For MgZn2CdO4 (P3m1), the aim is to locate the biaxial strain in the (11-20) plane at which the density equals 5.384 g/cm³ within 0.007 g/cm³. The runs below were done with PBEsol in VASP 6.6.1. For this question the available runs cover -1, 0, +1 and +2 % only.

At +2 %, the starting point, the calculation yields 5.250 g/cm³.

So far the result is too low. It is known that stretching a crystal usually lowers its density, so +1 % is the natural next step, and it gives 5.297 g/cm³.

Taking a straight line through the previous two runs, the target falls at about -0.9 %, and the closest setting that can be used, -1 %, produces 5.384 g/cm³.

This result lies within the tolerance, and the search ends.